Matching an electron affinity within sheets that contain tungsten

We search 8 sheets that contain tungsten for an electron affinity of 4.3 eV within 0.1 eV, running PBE0@PBE in GPAW for one candidate after another. The crystal structures were relaxed beforehand with rev-vdW-DF2. The band gap of each candidate is known from earlier calculations:

| candidate | form | band gap (eV) |
|---|---|---|
| WTe2 | 2 layers | 2.07 |
| WS2 | 4 layers | 2.30 |
| W2SeS3 | 2 layers | 2.49 |
| WMoTe4 | single layer | 2.26 |
| WMoS4 | 2 layers | 2.53 |
| WMoTe2Se2 | single layer | 2.40 |
| WSe2 | 2 layers | 2.50 |
| WO2 | parallel, O over a hollow | 2.70 |

Earlier results for sheets that contain tungsten show that those with a larger band gap mostly have a larger electron affinity. This guides the choice of the next candidate. We start with WTe2. Its electron affinity comes out as 3.1 eV. Too low. The next candidate, WMoS4, has a larger band gap of 2.53 eV and gives 3.5 eV. Below the target, so the search turns to a larger band gap. WO2, at 2.70 eV, yields 4.2 eV. This crystal matches the target of 4.3 eV, and the search ends after three runs.